Of 10 crystals of four elements, one was sought with a minimum direct gap of 2.1 eV, within 0.1 eV. The minimum direct gap was calculated candidate by candidate, using PBE in Quantum ESPRESSO. Earlier calculations had given the formation energy for every candidate. These values are listed below.

```
candidate            formation energy (eV/atom)
La2YAl3O9 (Cmmm)                          -3.23
LaTaSi2O8 (I-4m2)                         -2.83
Cs2PtI3Cl3 (R3m)                          -1.12
Li2MgNb2O7 (I4/mmm)                       -2.42
Zr2Fe2AsI (R3m)                           -0.32
Cs2TaNbO6 (Pmm2)                          -2.53
Sc2AlIn3N6 (Cm)                           -0.59
AlGa2InO6 (P-3m1)                         -1.91
Y3Sc2Al2N7 (R3m)                          -1.48
ScZn3GaO6 (R3m)                           -1.88
```

Among crystals of four elements, a higher formation energy had mostly gone with a smaller minimum direct gap in earlier results. The search was steered by this.

The first crystal calculated was Zr2Fe2AsI, with a result of 0.6 eV. Since the value was too low, the next candidate needed a lower formation energy. ScZn3GaO6, at -1.88 eV/atom, was run and gave 1.2 eV. Below target, so the search went to LaTaSi2O8, whose formation energy of -2.83 eV/atom is lower. Result: 3.1 eV. A linear estimate gave a formation energy of about -2.33 eV/atom for the target. Among the remaining crystals, Li2MgNb2O7 (-2.42 eV/atom) came nearest. It gave 2.1 eV. Its result lay within the tolerance, so this was the crystal looked for. The search ended after four runs.